This search uses WC in SIESTA to calculate the elastic constant C11 of 10 crystals that contain cadmium, one at a time, until one comes to 168 GPa within 4 GPa. From previous calculations, the volume per atom of every candidate is known. The table lists them.

```
candidate,structure,volume per atom (Å³)
CaCdPF,P4/nmm,17.8
Cd3TeS2,I-4m2,27.8
CdTe,rock salt,26.7
CdSe2,Pa-3,24.2
Cd2Rh,P4/mmm,20.5
MgCdO2,P-4m2,14.1
CdSe,rock salt,22.2
Zn3CdSeS3,P3m1,21.6
CdO,rock salt,13.0
CdSnSb2,I-42d,34.9
```

Previous results for crystals that contain cadmium point to a simple pattern. Where the volume per atom is larger, the elastic constant C11 is mostly lower, and the search follows that. We start with Cd3TeS2. Its elastic constant C11 comes out at 83 GPa. Below target. Next is CaCdPF, chosen for its smaller volume per atom (17.8 Å³), and it gives 136 GPa. Since the value falls short, we turn to MgCdO2, with a smaller volume per atom of 14.1 Å³. The result is 159 GPa. Too low, so the next pick has a smaller volume per atom. That is CdO, at 13.0 Å³, and it comes out at 239 GPa. The search ends without a match. Based on the results so far and the rule guiding the search, the wanted crystal should have a volume per atom between 13.0 Å³ and 14.1 Å³, but none of the untried candidates falls in that range. The closest result was MgCdO2's, at 159 GPa. This took four runs in total.